A search was made among 11 crystals that contain cadmium for a band gap of 2.443 eV, within 0.080 eV, with each candidate calculated in turn using HSE06@PBE in GPAW 26.7.0. Before these calculations, the structures were relaxed with PBEsol. Values of the mean atomic mass, already known for every candidate, are given in the table below.

| candidate | structure | mean atomic mass (u) |
|---|---|---|
| CdHgSnSe2S2 | C2 | 93.40 |
| Zn3CdTe3Se | P3m1 | 96.29 |
| CdMoSiO6 | P312 | 36.94 |
| CdPbS2 | R-3m | 95.93 |
| Cd3Te2S | Imm2 | 104.08 |
| GaInCdSe4 | I-4 | 87.55 |
| CaZn2Cd3S6 | P3m1 | 58.37 |
| Be2CdN2 | P-3m1 | 31.69 |
| NaLaCd4P4 | P2/m | 73.54 |
| MgZn4CdO6 | R3 | 41.19 |
| Cd2SiSnO6 | R3 | 46.76 |

For crystals that contain cadmium, previous results indicated that the mean atomic mass and the band gap mostly moved in opposite directions, those with a higher mean atomic mass having a smaller band gap. This informed the selection.

Cd2SiSnO6 was calculated first, and its band gap was found to be 3.252 eV.

The value lay above the target, so the search moved to a higher mean atomic mass. For NaLaCd4P4, with 73.54 u, the calculation gave 1.506 eV.

A straight line through the last two results put the target at a mean atomic mass of about 59.17 u. Of the candidates left, CaZn2Cd3S6 came nearest, at 58.37 u, and it gave 2.442 eV.

The crystal was therefore the one sought, and the search concluded.